# Tuning the mean nearest-neighbour distance of ScN (rock salt) through the strain along [110] under uniaxial stress

The question here is which strain along [110] under uniaxial stress brings the mean nearest-neighbour distance of ScN (rock salt) to 2.2289 Å within 0.0010 Å, and we address it with PBEsol in GPAW. Because the runs could be performed only at -2.4, -1.6, -0.8 and 0 %, the search for the wanted value is restricted to these settings.

We begin at 0 %, which yields 2.2323 Å. The value so far was too high. Because stretching a crystal usually moves its atoms apart, the next run used −1.6 %, which gave 2.2179 Å.

With the target bracketed by the runs at −1.6 % and 0 %, the next calculation at −0.8 % gives 2.2249 Å. Between −0.8 % and 0 %, two neighbouring settings, the result crosses 2.2289 Å, but neither value is close enough to count. The best available is 0 %, which gives 2.2323 Å. Interpolating linearly between the two suggests that the target would be met at about −0.37 %.